# Adjustment of pressure to reach the required mean nearest-neighbour distance of Sr2AlSbO6 (Fm-3m)

This memo records a search for the pressure at which Sr2AlSbO6 (Fm-3m) has a mean nearest-neighbour distance of 2.089 Å, within 0.004 Å, using PBE in Quantum ESPRESSO. Runs are available only at the following settings: 0, 5, 10, 15 and 20 GPa.

Run 1 at 20 GPa: 2.032 Å.

The current value is too low. Since pressure usually brings the atoms closer together, the next run uses 10 GPa. It gives 2.067 Å.

Drawing a straight line through the last two points puts the target near 3.7 GPa. The run at 5 GPa, the closest available setting, gives 2.087 Å.

This satisfies the tolerance, so no further runs are needed. Total: three runs.